Calculations with MACE-MPA-0 in MACE were used to locate the share of Ge replaced by Sn at which the mean nearest-neighbour distance of Ni2Pd4Ge3 (Amm2) came to 2.4925 Å, within 0.0010 Å. Only the settings 0, 33.3, 66.7 and 100 % were available for the calculations.

The starting point was 0 %, with a result of 2.4487 Å. With the first result too low at an end of the available range, all remaining candidates lay on a single side. 66.7 % was tried next and gave 2.4956 Å. Because the target lay between the results at 0 % and 66.7 %, the search continued at 33.3 %, which gave 2.4928 Å. This value fell within the tolerance, so the search was concluded after three runs. From interpolation between the runs, the exact target of 2.4925 Å was estimated at about 33.1 %.